Search for a given band gap among crystals that contain scandium

The question addressed here is which of 12 crystals that contain scandium has a band gap of 0.764 eV, within 0.050 eV. The band gap is calculated for one candidate at a time with r2SCAN+rVV10 in VASP 6.6.1.

The table below lists the volume per atom of every candidate, taken from earlier calculations.

| candidate | volume per atom (Å³) |
|---|---|
| ScN (P6_3/mmc) | 13.425 |
| ScSe (NiAs type) | 20.532 |
| Sc2TlBi3 (P-6m2) | 30.065 |
| YScAl2N4 (Pmmm) | 10.989 |
| Sc3GaN4 (Cmmm) | 10.952 |
| ScFeO3 (P4mm) | 11.914 |
| Sc2GaInN4 (Cmmm) | 11.263 |
| Sc2GeTe4 (I-4m2) | 28.831 |
| Sc2Te2Se (R-3m) | 27.604 |
| ScSbTe2S (R3m) | 27.640 |
| ScB2N3 (Fmm2) | 9.863 |
| ScGe2BiTe4Se (Cm) | 29.898 |

Among crystals that contain scandium, previous calculations indicate that a larger volume per atom generally accompanies a smaller band gap. The search is directed accordingly.

1. The search begins with Sc2TlBi3, for which the calculation gives 0.000 eV.
2. This result is too low, so a crystal with a smaller volume per atom is taken next: ScN, whose volume per atom is 13.425 Å³. It gives 0.786 eV.

The result matches the target of 0.764 eV, so this crystal is the one sought, found after two runs.